A target maximum zone-centre phonon frequency without LO shift among crystals that contain carbon

The goal is a crystal with a maximum zone-centre phonon frequency without LO shift of 471.87 cm⁻¹, within 20.00 cm⁻¹. The candidates are 12 crystals that contain carbon. We compute them one after another with PET-MAD-S 1.6 in UPET 0.3.1.

The mean atomic mass is already known for every candidate, as listed below.

\begin{tabular}{lrr}
\hline
candidate & structure & mean atomic mass (u) \\
\hline
Hf2SiC & Pmm2 & 99 \\
Si7C5 & Cm & 21 \\
Al5PC3 & P6\_3mc & 22 \\
ZrNb3C4 & Pmmm & 52 \\
Ge4Sn7C3 & R3m & 83 \\
TaVSnC & Pmm2 & 91 \\
Ti2SiC & Pmmn & 34 \\
Ta3NbC4 & Pm-3m & 85 \\
Si2Ge5C3 & Cm & 46 \\
Nb2VCN2 & C2 & 46 \\
W4Si5C3 & Cm & 76 \\
GePb6C5 & R3 & 115 \\
\hline
\end{tabular}

Previous results on crystals that contain carbon indicate that the maximum zone-centre phonon frequency without LO shift is mostly lower where the mean atomic mass is higher. The search relies on this trend.

Our first candidate, Si7C5, yields 895.98 cm⁻¹. This exceeds the target. The next candidate has a higher mean atomic mass. We choose TaVSnC, with 91 u, which yields 699.39 cm⁻¹. Since the value is above the target, we try GePb6C5, with a higher mean atomic mass of 115 u. This gives 479.44 cm⁻¹. It matches 471.87 cm⁻¹ within the tolerance. The search ends after three runs.